Target: volume per atom of W4Te3Se5 (P3m1) at 21.41 Å³ ± 0.05 Å³. Variable: biaxial strain in the (0001) plane. Method LDA, program GPAW 26.7.0. Runs are available only at -1, 0, +1 and +2 %.

First run at +2 % gives 21.69 Å³.

The result is too high, and stretching a crystal usually gives it more volume. That points to +1 %, which was run next and gives 21.39 Å³. This is within the tolerance around the target of 21.41 Å³, so the search ends here after two runs.